The aim was to find which of 8 films with (11-20) faces had an electron affinity of 4.14 eV, within 0.05 eV. The electron affinity was calculated for one candidate at a time with PBE+D3(BJ) in SIESTA 5.4.2. The crystal structures had been relaxed with r2SCAN before these calculations.

Earlier calculations had already given the band gap for every candidate, as shown in the following table.

| candidate | crystal structure | film | band gap (eV) |
|---|---|---|---|
| Al2AsP(11-20) | R3m | 5.9 Å | 0.3 |
| NaBiS2(11-20) | R-3m | 16.3 Å | 1.6 |
| CsCd4P3(11-20) | R-3m | 4.3 Å | 1.3 |
| InB3Sb2P2(11-20) | R3m | 3.7 Å | 1.0 |
| GaAlAs2(11-20) | R3m | 10.1 Å | 0.9 |
| CaSb2O6(11-20) | P-31m | 5.3 Å | 2.3 |
| CaAgAs(11-20) | P6_3/mmc | 4.4 Å | 0.7 |
| In3AsP2(11-20) | P3m1 | 6.4 Å | 0.7 |

For films with (11-20) faces, earlier results indicated that the electron affinity is mostly smaller where the band gap is larger. This was used to pick candidates.

1. The search began with NaBiS2(11-20), whose electron affinity came out as 3.01 eV.
2. Since the value was too low, GaAlAs2(11-20) was calculated next, as its band gap of 0.9 eV was smaller. The result was 4.16 eV.

This was the crystal that had been looked for, and the search ended after two runs.